Among 9 crystals of four elements, we want one with a formation energy of −1.965 eV/atom, accepting a deviation of up to 0.090 eV/atom. The candidates are run one by one with PBEsol in GPAW.

The table below lists the mean nearest-neighbour distance of each candidate, taken from earlier calculations.

```json
[
  {"candidate": "TaNb2VO8", "structure": "Cmm2", "mean nearest-neighbour distance (Å)": 1.995},
  {"candidate": "MgCdSi2As4", "structure": "I-4", "mean nearest-neighbour distance (Å)": 2.428},
  {"candidate": "TiTaIrMo", "structure": "F-43m", "mean nearest-neighbour distance (Å)": 2.715},
  {"candidate": "ZrAl2W3C2", "structure": "P3m1", "mean nearest-neighbour distance (Å)": 2.293},
  {"candidate": "TiTaGe2O6", "structure": "P4/mmm", "mean nearest-neighbour distance (Å)": 2.054},
  {"candidate": "GaFe4Os2Sn", "structure": "Amm2", "mean nearest-neighbour distance (Å)": 2.533},
  {"candidate": "Zn4Si3GeAs8", "structure": "C2", "mean nearest-neighbour distance (Å)": 2.372},
  {"candidate": "NbVBC", "structure": "R3m", "mean nearest-neighbour distance (Å)": 2.144},
  {"candidate": "Sr2TiPbO6", "structure": "P4/mmm", "mean nearest-neighbour distance (Å)": 2.149}
]
```

Within crystals of four elements, earlier results link a larger mean nearest-neighbour distance to a higher formation energy in most cases. This relation shapes the choice of candidates. We started with Zn4Si3GeAs8, which gives −0.113 eV/atom. Too high. We therefore moved to a smaller mean nearest-neighbour distance and took TaNb2VO8, with 1.995 Å. It yields −2.619 eV/atom. The last two results define a straight line that reaches the target at a mean nearest-neighbour distance of about 2.093 Å. Among those left, TiTaGe2O6 is closest (2.054 Å), and its result is −1.990 eV/atom. The result lies close enough to −1.965 eV/atom, which makes this crystal the one we wanted. The search ended after three runs.